### Matching a target band gap within a set of crystals that contain antimony

The task is to pick, from 11 crystals that contain antimony, a crystal whose band gap is 0.27 eV, within 0.04 eV. The band gap is computed with LDA (VWN) in FLEUR MaX-R8.1, one candidate after another. Before these calculations, the structures had been relaxed with a different method, PBE.

The mean atomic mass is already known for every candidate, as listed below.

```
candidate              mean atomic mass (u)
PbSbAsO6 (P312)                       55.54
Ca6BiSbN2 (Fm-3m)                     59.92
K2AgSb (Cmcm)                         76.96
Ga2SbAs (P3m1)                        84.03
Ga2SbAs (P-4m2)                       84.03
NbCoSb (half-Heusler)                 91.20
GaIn3Sb4 (P-43m)                     112.65
Al2SbAs (P-4m2)                       62.66
Ca3SbN (Pm-3m)                        51.20
PbBiSbO6 (P312)                       70.44
Al3GaSb4 (P-43m)                      79.71
```

To choose the next candidate, it helps that for crystals that contain antimony a higher mean atomic mass has mostly gone with a smaller band gap in earlier results. First up is GaIn3Sb4, and its band gap is 0.00 eV. Too low, so the next choice is NbCoSb, whose mean atomic mass is lower at 91.20 u. The result is 0.00 eV. That falls short, so the next candidate is Ga2SbAs (P3m1), with a lower mean atomic mass of 84.03 u. Its result is 0.00 eV. Since the result is too low, I moved to a crystal with a lower mean atomic mass, namely K2AgSb (76.96 u), which gives 1.06 eV. This is too high. Going to a higher mean atomic mass leads to Al3GaSb4, at 79.71 u, which gives 0.28 eV. That is within tolerance, so this crystal is the answer to the search.